Calculations with PBE in VASP are used to find at which biaxial strain in the (0001) plane the mean nearest-neighbour distance of Fe3SiSn (R3m) comes to 2.4836 Å, within 0.0010 Å. Runs could be performed at -1, 0, +1 and +2 % and at no other settings.

The first run, at 0 %, gives 2.4768 Å.

The value so far was too low. Since stretching a crystal usually moves its atoms apart, the next run moved to +2 %, which gave 2.4892 Å.

By a linear estimate from the last two runs, the target lies at about +1.1 %. At +1 %, the nearest setting available, the value is 2.4836 Å.

Since this is within the tolerance of the target value, the search was complete after three runs.